**Adjusting biaxial strain in the (100) plane to reach a target volume per atom for Ge2N2O (Imm2)**

Using MACE-MPA-0 in MACE, I search for the biaxial strain in the (100) plane that gives Ge2N2O (Imm2) a volume per atom of 14.369 Å³, with a tolerance of 0.040 Å³. In this workflow I am limited to the settings -1, 0, +1 and +2 %.

At 0 %, the first calculation yields 14.120 Å³. The value so far is too low. Since stretching a crystal usually gives it more volume, I moved to +2 %, which gave 14.636 Å³. A linear estimate from the last two runs puts the target near +1.0 %, so I run at +1 %, the closest setting available. It gives 14.375 Å³. The run at +1 % meets the target of 14.369 Å³ with 14.375 Å³, after three runs in total.